The goal is the biaxial strain in the (001) plane that brings the mean nearest-neighbour distance of CoRh2O4 (spinel) to 2.021 Å, within 0.001 Å. We calculate with PET-OMat-S in UPET 0.3.1. For this question, the data set offers runs at -2.25, -1.5, -0.75 and 0 % and nowhere else.

The first run, at 0 %, gives 2.026 Å. Because the value is too high and stretching a crystal usually moves its atoms apart, the search chooses −1.5 % next. That run returns 2.014 Å. Drawing a straight line through the last two results, we expect the target at about −0.62 %. The run at −0.75 %, the nearest option, yields 2.021 Å. That matches the target of 2.021 Å within the tolerance, and the search ends after three runs.

Here, in chronological order, are all the runs covered above.

| strain (%) | mean nearest-neighbour distance (Å) |
|---|---|
| 0 | 2.026 |
| −1.5 | 2.014 |
| −0.75 | 2.021 |